Here is the question. At which biaxial strain in the (100) plane does the mean nearest-neighbour distance of Pb2SeS (P4/mmm) reach 3.0594 Å, within 0.0008 Å? We answer it with SevenNet-0 calculations in SevenNet. Nothing between the listed points is computed. The available settings are -0.75, 0, +0.75 and +1.5 %.

First try: +1.5 %. That gives 3.0608 Å. Right now we are too high. From physics, stretching a crystal usually moves its atoms apart. So the next run should use +0.75 %. That run gives 3.0589 Å. That is close enough to the target. The search took two runs.